## Finding the strain along [111] under uniaxial stress at which TaCo3 (Cu3Au type) reaches a target Fermi velocity

To locate the strain along [111] under uniaxial stress at which TaCo3 (Cu3Au type) attains a Fermi velocity of 2.677 ×10⁵ m/s within 0.007 ×10⁵ m/s, we performed vdW-DF2 calculations in SIESTA at several settings. All calculations start from crystal structures that had been relaxed beforehand with r2SCAN. Only the settings -3, -1.5, 0, +1.5 and +3 % are admissible in the runs, which means that the search proceeds over these values alone.

A first calculation at 0 % gives a value of 2.652 ×10⁵ m/s. Since the value is too low and a single point cannot indicate which way to proceed, a second run at +1.5 % follows. It gives 2.612 ×10⁵ m/s. A straight line through the last two runs reaches the target at about -0.9 %. The nearest available setting is -1.5 %, and there the calculation gives 2.679 ×10⁵ m/s. Since this falls inside the tolerance, the search ends, after three runs in total.